# Search for a target density of states near the Fermi level among crystals with the half-Heusler structure that contain germanium

A crystal with a density of states near the Fermi level of 0.62 states/eV per atom within 0.02 states/eV per atom is sought among 9 crystals with the half-Heusler structure that contain germanium. The calculations, performed one candidate at a time, employ r2SCAN in VASP 6.6.1. The following table gives the mean nearest-neighbour distance of the candidates, taken from previous calculations.

```
candidate,mean nearest-neighbour distance (Å)
InCdGe,2.901
ZnInGe,2.793
YPdGe,2.769
MgInGe,2.867
InCuGe,2.685
AlAgGe,2.661
AlCuGe,2.530
LiInGe,2.737
InAuGe,2.787
```

Among crystals with the half-Heusler structure that contain germanium, previous calculations indicate that a larger mean nearest-neighbour distance generally accompanies a higher density of states near the Fermi level, and the selection is made accordingly. The search starts with AlCuGe, which gives 0.17 states/eV per atom. With the result too low, InCuGe is selected for its larger mean nearest-neighbour distance (2.685 Å). Its calculated value is 0.23 states/eV per atom. The value lies below the target. The next candidate, MgInGe, has a larger mean nearest-neighbour distance of 2.867 Å and gives 0.61 states/eV per atom. This identifies the crystal sought, and no further candidates need to be examined.